Among 9 crystals of space group P-6m2, we search for one whose bulk modulus is 337.81 GPa within 7.00 GPa. The candidates are calculated one by one with SevenNet-0, using SevenNet. For each candidate, the volume per atom from earlier calculations is listed here.

```
candidate   volume per atom (Å³)
Na6BiAs                     28.9
Sc2AgGeN4                   13.4
Na6BiSb                     30.9
Co3Cu                       11.1
Na6BiP                      27.9
TaW2C3                      11.0
Fe2CoPd                     13.3
LaCeCu2Sn2                  24.1
YAlNi4                      14.2
```

In crystals of space group P-6m2, as earlier results show, the bulk modulus mostly decreases as the volume per atom becomes larger. This served as our guide in the search.

We start with Fe2CoPd, which gives 183.05 GPa. To bring the value up, we take TaW2C3, which has a smaller volume per atom (11.0 Å³). This gives 333.63 GPa. Since this crystal meets the target, we stop here.